Which of 14 films that contain germanium has a minimum direct gap of 2.45 eV, within 0.10 eV? We calculated the minimum direct gap with PBE in CP2K, one candidate at a time.

The following table gives the mean nearest-neighbour distance of the candidates, taken from earlier calculations.

| candidate | crystal structure | film | mean nearest-neighbour distance (Å) |
|---|---|---|---|
| TiGe2O6(001) | C2 | 11.7 Å | 1.77 |
| SiGe2Pb(11-20) | P3m1 | 10.4 Å | 2.51 |
| HfGeO4(001) | I4_1/a | 5.2 Å | 1.85 |
| Si4GeC(11-20) | P3m1 | 3.6 Å | 2.05 |
| Ge6As2N4O3(110) | – | 9 Å, As at the surface | 1.88 |
| Si2GeN4(010) | P2_1/m | 5.9 Å | 1.70 |
| Ge2TeS(010) | Cm | 12.1 Å | 2.52 |
| GeSnO4(001) | P2/c | 10.1 Å | 1.90 |
| TiGeO4(010) | Cmmm | 9.6 Å | 1.91 |
| SiGeO4(110) | I4_1md | 4.3 Å | 1.76 |
| GeO2(100) | rutile | 4.4 Å | 1.84 |
| SnGeSiC(11-20) | P3m1 | 3.7 Å | 2.00 |
| ZrGeO4(001) | I4_1/a | 10.5 Å | 1.86 |
| SiGeN2O(100) | – | 10 Å, N at the surface | 1.69 |

For films that contain germanium, earlier results indicate that the minimum direct gap is mostly smaller where the mean nearest-neighbour distance is larger. The search made use of this relation.

The first candidate, SnGeSiC(11-20), gives a minimum direct gap of 0.76 eV. With the value below the target, the search moved to SiGeN2O(100), a crystal with a smaller mean nearest-neighbour distance (1.69 Å), which gives 3.04 eV. Fitting a straight line to the last two points, the target corresponds to a mean nearest-neighbour distance near 1.77 Å. TiGe2O6(001), at 1.77 Å, is the nearest candidate left and yields 3.99 eV. The value for TiGe2O6(001) departs further from the target, against the expected trend, so the mean nearest-neighbour distance evidently does not determine the outcome alone. To lower the result, we selected a crystal with a larger mean nearest-neighbour distance: TiGeO4(010), at 1.91 Å. Its calculation yields 0.65 eV. Linear estimation from the two most recent results points to a mean nearest-neighbour distance of about 1.83 Å. Among the remaining crystals, GeO2(100), with 1.84 Å, is closest and gave 2.42 eV. This crystal thus satisfies the target of 2.45 eV within the tolerance and is the one sought.